We wanted to find the pressure at which LaCuNCl (R3m) had a density of 4.668 g/cm³, give or take 0.020 g/cm³. For that we ran PET-MAD-S 1.6 in UPET. Only the settings 0, 1.5, 3 and 6 GPa are admissible for the calculations.

We opened with a run at 6 GPa. It returned 4.944 g/cm³.

At this point the value was too high. We knew that pressure raises the density, so we moved to 1.5 GPa, which gave 4.671 g/cm³. So we had hit the target within the tolerance and stopped.